For 9 crystals of space group C2, the mean nearest-neighbour distance is calculated with PET-OMat-S in UPET 0.3.1, candidate by candidate, until one reaches 2.574 Å within 0.020 Å. Each candidate's mean atomic mass is available in advance and appears in the table below.

| candidate | mean atomic mass (u) |
|---|---|
| CuAuSn4Pb4 | 156.4 |
| ZrTiNb4N6 | 49.6 |
| LiAg3Pt2H4 | 72.5 |
| Sc2AlInN4 | 36.0 |
| CaMgHN | 19.8 |
| HfWSi2Ge2 | 94.0 |
| Zr2HfCN2 | 66.8 |
| YSc2AlN4 | 32.7 |
| Ta3Si5Ge | 84.0 |

The choice of candidate follows a trend from earlier results for crystals of space group C2: where the mean atomic mass is higher, the mean nearest-neighbour distance is mostly larger as well. The search starts with ZrTiNb4N6, which gives 2.171 Å. To raise the result, the search moves to a higher mean atomic mass, choosing HfWSi2Ge2 (94.0 u). Its result is 2.607 Å. Drawing a straight line through the last two results places the target near a mean atomic mass of 90.6 u. Next is Ta3Si5Ge (84.0 u), which gives 2.586 Å. That is within the tolerance, which ends the search with this crystal.